This record addresses the following question: which of 14 films with (001) faces has an electron affinity of 3.81 eV, within 0.20 eV? The electron affinity is calculated for one candidate at a time with HSE06@PBE in GPAW 26.7.0. Before the present calculations, each structure was relaxed with PBEsol.

Earlier calculations give the following values of band gap for the candidates.

| candidate | crystal structure | film | band gap (eV) |
|---|---|---|---|
| NaBr(001) | rock salt | 11.8 Å | 5.4 |
| LiBr(001) | rock salt | 16.2 Å | 6.1 |
| KBrO4(001) | I4_1/a | 13.0 Å | 5.2 |
| Zn3Cd2F10(001) | – | 8 Å, Cd at the surface | 5.3 |
| RbF(001) | rock salt | 16.8 Å | 6.8 |
| AlH3(001) | Pnnm | 8.6 Å | 3.3 |
| CaMgO4(001) | P2_1/c | 7.7 Å | 4.9 |
| In2O3(001) | C2/c | 5.3 Å | 3.0 |
| CsCl(001) | rock salt | 13.8 Å | 5.9 |
| SnO2(001) | rutile | 8.0 Å | 2.2 |
| MgTa2O6(001) | P4_2/mnm | 18.4 Å | 4.7 |
| GeO2(001) | rutile | 11.6 Å | 2.4 |
| HfO2(001) | P4_2/mnm | 6.4 Å | 5.8 |
| MoPbO4(001) | I4_1/a | 12.0 Å | 3.8 |

For films with (001) faces, earlier results indicate that band gap and electron affinity mostly move in opposite directions. Candidates with a larger band gap are therefore expected to have a smaller electron affinity.

The first calculation, for SnO2(001), yields 5.68 eV. The value is above the target. Next comes a crystal with a larger band gap: MoPbO4(001), at 3.8 eV. Its result is 3.92 eV. This value lies within the tolerance, which identifies the crystal sought. The search stops after two runs.